Calculations with PET-OMat-S, performed in UPET, are used to find the strain along [110] under uniaxial stress at which LaRhAs (I4_1md) has a density of 7.88 g/cm³, allowing a deviation of 0.01 g/cm³. Calculations are available only at the settings -1.5, 0, +1.5 and +3 %.

A first calculation at +3 % gives a value of 7.78 g/cm³. At this stage the value was too low. It is known that stretching a crystal usually lowers its density. The search therefore turned to +1.5 %, and the result was 7.82 g/cm³. A further step in the same direction is needed, as the target was not yet reached. At 0 %, the result is 7.85 g/cm³. A linear estimate from the last two results places the target near -1.5 %. The closest setting that can be used is -1.5 %, and it yields 7.88 g/cm³. This meets the target of 7.88 g/cm³ within the tolerance, and the search concludes after four runs.